So, for Cs3Bi (Fm-3m), we're looking for the isotropic strain where the shortest interatomic distance comes out at 4.021 Å, within 0.020 Å. Each run is an r2SCAN calculation in the unnamed plane-wave code. Here the choice is fixed in advance: a run is possible at -4.56, -2.88, -1.85 and 0 % and at no other setting.

First we try 0 %, which gives 4.056 Å.

With the value too high, and given that stretching the lattice lengthens the bonds, the next setting to try is -2.88 %. It gives 3.940 Å.

With the target somewhere between -2.88 % and 0 %, we pick -1.85 % between them, and the result is 3.981 Å.

So the search ends without a hit. -1.85 % and 0 % are neighbours, and 4.021 Å falls between their results, but neither is within the tolerance. The closer one is 0 %, at 4.056 Å. A straight line between the two reaches 4.021 Å at about -0.9 %.